Search among crystals that contain lanthanum for a set formation energy

Which of 10 crystals that contain lanthanum has a formation energy of -2.879 eV/atom, to within 0.100 eV/atom? Each candidate is calculated in turn with PBE in GPAW.

The mean atomic mass of each candidate is already known and is listed below.

| candidate | structure | mean atomic mass (u) |
|---|---|---|
| La2Be3As2P2 | Amm2 | 57.4 |
| La2TiAl3O9 | Cmmm | 36.7 |
| LaTl3 | Cu3Au type | 188.0 |
| La2ScTiO6 | R-3 | 46.7 |
| CsLaTeSe | Pmm2 | 119.6 |
| LaTlCdMoO6 | F-43m | 64.8 |
| NaLaAl2Ge2 | Pmm2 | 60.2 |
| NaSrLaWO6 | F-43m | 52.9 |
| LaAl3Pd2 | P6/mmm | 72.1 |
| CaLa2Ti | P-3m1 | 91.4 |

For crystals that contain lanthanum, previous results suggest that the formation energy is mostly higher when the mean atomic mass is higher, and the candidates are chosen with this in mind.

The search starts with NaSrLaWO6, which gives -2.545 eV/atom. This is too high, so a crystal with a lower mean atomic mass is tried next: La2TiAl3O9, whose mean atomic mass is 36.7 u. It gives -2.882 eV/atom. The search is complete after two runs, as this is the crystal sought.